For Zn3HgTe2Se2 (P3m1), the biaxial strain in the (0001) plane is sought at which the density equals 6.009 g/cm³ to within 0.030 g/cm³. The runs were made in Quantum ESPRESSO with PBE. Calculations can be carried out only at the following settings: -3, -1.5, 0, +1.5 and +3 %.

A first run was made at 0 %, giving 5.959 g/cm³. The value obtained so far is too low. Since stretching a crystal usually lowers its density, the next run is made with -3 %, which gives 6.213 g/cm³. The target lies between the results at -3 % and 0 %, so -1.5 % was tried next. It gave 6.084 g/cm³. Neither -1.5 % nor 0 % gives a result within the tolerance, although the target of 6.009 g/cm³ lies between their results and no setting exists between them. The setting 0 % comes closest, with 5.959 g/cm³. A linear estimate puts the target at about -0.6 %.